The target is a maximum zone-centre phonon frequency without LO shift of 238.19 cm⁻¹, within 30.00 cm⁻¹. There are 11 crystals of three elements to choose from. Each is calculated in turn with PBE in the unnamed code.

The volume per atom of every candidate is known from earlier calculations. We list them below.

```
candidate          volume per atom (Å³)
Be3HgO4 (I-42m)                     9.2
NaTe2O6 (Fd-3m)                    15.9
BaHfS3 (P6_3/mmc)                  25.7
Si2GeN4 (I-42d)                    10.4
TaNb2P3 (Cm)                       16.0
VPO4 (Cmcm)                        11.1
In2CuO4 (spinel)                   13.2
PdPt5Si3 (C2)                      15.8
CdPb5Te6 (C2/m)                    34.3
HfSi2Ge3 (Cm)                      21.0
GeSnC6 (P-42m)                      9.6
```

Among crystals of three elements, a larger volume per atom mostly goes with a lower maximum zone-centre phonon frequency without LO shift. This follows from earlier results and guides the search.

The search begins with NaTe2O6. Its maximum zone-centre phonon frequency without LO shift is 559.52 cm⁻¹. The value exceeds the target. BaHfS3, whose volume per atom is larger at 25.7 Å³, is calculated next. It gives 362.25 cm⁻¹. A straight line through the last two results puts the target at a volume per atom of about 31.9 Å³. Of the candidates left, CdPb5Te6 comes nearest, with 34.3 Å³. It gives 112.04 cm⁻¹. The search ends without a match. From the results so far and the search rule, the wanted crystal should have a volume per atom between 25.7 Å³ and 34.3 Å³. No untried candidate lies in that range. The closest result was that of BaHfS3, at 362.25 cm⁻¹.